The aim here is to find the share of In replaced by Al at which ScInN2 (C2/m) has a lattice parameter a of 16.90 Å, to within 0.05 Å, using PET-OMat-S in UPET. Runs are only possible at the following settings: 0, 33.3, 66.7 and 100 %.

Our first run is at 100 % and gives 15.85 Å. With the first run already at an end of the range and its value too low, there was just one direction left to go. Moving that way to 33.3 % gave 16.61 Å. A linear estimate from the last two results puts the target near 8 %. We therefore run at 0 %, the closest available setting, and obtain 16.91 Å. That is within the tolerance, so the search stops here.